In this example we had 13 crystals that contain titanium and wanted to find one with a formation energy of −0.60 eV/atom, within 0.04 eV/atom. We calculated the formation energy with PET-OMAD-S in UPET 0.3.1, one candidate at a time.

For each candidate, the mean nearest-neighbour distance was available from earlier calculations, and we gathered these values into the table below.

| candidate | structure | mean nearest-neighbour distance (Å) |
|---|---|---|
| TiRe | Cmmm | 2.6202 |
| TiPtSiGe | P2_1 | 2.5164 |
| BaTiAg2Sb4 | P4mm | 2.9327 |
| RbTi2PC | P4mm | 2.3461 |
| TiW3N4 | P-6m2 | 2.1345 |
| TiRuCN | R3m | 2.0292 |
| Ti3MoN2 | Imm2 | 2.0145 |
| TiHg2Se4 | I-4 | 2.4733 |
| Ti2VCN2 | Imm2 | 2.0623 |
| Ti3NbSi3Ge | Pm | 2.5803 |
| TiW7 | Pm-3 | 2.5816 |
| TiAl2Ru3 | P4/mmm | 2.5907 |
| Ti8Al2C3N3 | P3m1 | 2.1805 |

Among crystals that contain titanium, a larger mean nearest-neighbour distance had mostly gone together with a higher formation energy in earlier results. This pattern helped us decide which candidate to try.

1. We began with Ti3NbSi3Ge and obtained a formation energy of −0.54 eV/atom.
2. This was too high, so next we chose a crystal with a smaller mean nearest-neighbour distance: TiPtSiGe, whose mean nearest-neighbour distance is 2.5164 Å. It gave −0.59 eV/atom.

The value lay within the tolerance, so this crystal was the one, and the search was complete after two runs.